At what biaxial strain in its plane does the maximum zone-centre phonon frequency without LO shift of WTeS (single layer) reach 380.6 cm⁻¹, to within 0.5 cm⁻¹? This question is addressed here by calculations with PBE in VASP 6.6.1. The set of settings at which calculations were possible is limited to -1, -0.5, 0, +0.5 and +1 %.

At +1 %, the initial run yields 378.3 cm⁻¹.

A value that is too low at an extreme setting leaves only one direction open. Accordingly, 0 % was examined next, and it gave 383.3 cm⁻¹.

A straight line through the preceding two runs meets the target at approximately +0.54 %. Since +0.5 % is the nearest setting available, the calculation is made there, giving 380.8 cm⁻¹.

With this result inside the tolerance, the search is complete after three runs.

All of the calculations mentioned in the preceding paragraphs are summarised below in chronological order.

| strain (%) | max. phonon at Γ, no LO shift (cm⁻¹) |
|---|---|
| 1 | 378.3 |
| 0 | 383.3 |
| 0.5 | 380.8 |